The question is which pressure brings the shortest interatomic distance of BN (P6_3/mmc) to 1.438 Å, within 0.002 Å. Calculations with r2SCAN+rVV10 in the unnamed plane-wave code answer it. Runs are possible only at 0, 0.7, 9 and 30 GPa.

Starting at 0 GPa yields 1.444 Å.

So far the result is too high. Since pressure usually brings the atoms closer together, the next setting is 9 GPa. It gave 1.434 Å.

The runs at 0 GPa and 9 GPa bracket the target. So 0.7 GPa, in between, comes next. It gives 1.443 Å.

The search finds no suitable setting. 0.7 GPa and 9 GPa are adjacent, and 1.438 Å lies between their results. Both miss the tolerance. The best of the two is 9 GPa, at 1.434 Å. A linear estimate places the target at about 5.31 GPa.